Search for the strain along [0001] under uniaxial stress that brings the minimum direct gap of GaInCu2O4 (P-6m2) to 0.790 eV, within 0.006 eV. The values are calculated with PBE in the unnamed plane-wave code. The set of possible settings is fixed. It consists of -0.75, 0, +0.75 and +1.5 %.

The search begins at +0.75 %, with a result of 0.753 eV.
A second run is needed to find the direction, since the value is too low. At 0 % it gives 0.791 eV.
The result is close enough to the target 0.790 eV. No further run is needed.
For exactly 0.790 eV, interpolation gives about +0.020 %.